This search looks for the biaxial strain in the (0001) plane at which the density of AlN (wurtzite) hits 3.36 g/cm³ to within 0.01 g/cm³, using PBE+D4 as implemented in CP2K. The setup allows runs at -1.5, -0.75, 0, +0.75 and +1.5 % and at nothing in between.

We start at 0 % and get 3.29 g/cm³.

Our last value was too low, and since stretching a crystal usually lowers its density, we know where to look next. The run at −0.75 % gives 3.33 g/cm³.

Fitting a straight line to the last two runs gives an estimate of about −1.31 %. We take −1.5 %, as close as we can get, and obtain 3.36 g/cm³.

This is within the tolerance, and the search is complete after three runs.